**Finding the strain along [010] under uniaxial stress at which Ti3MoCN (Imm2) reaches a target uniaxial stress**

The question here is at which strain along [010] under uniaxial stress the uniaxial stress of Ti3MoCN (Imm2) reaches -4.74 GPa, within 0.90 GPa, and we answer it with PBE calculations in SIESTA 5.4.2. What we have to work with is a fixed set of settings, namely -3, -1.5, +1.5 and +3 %.

We start at -3 %, which gives -9.45 GPa. The value so far is too low, and since more stretching needs more tensile stress, the next setting to try is -1.5 %, which gives -4.60 GPa. That result is within the tolerance, and the search ends. Exactly -4.74 GPa would come at about -1.54 %, interpolating between the runs.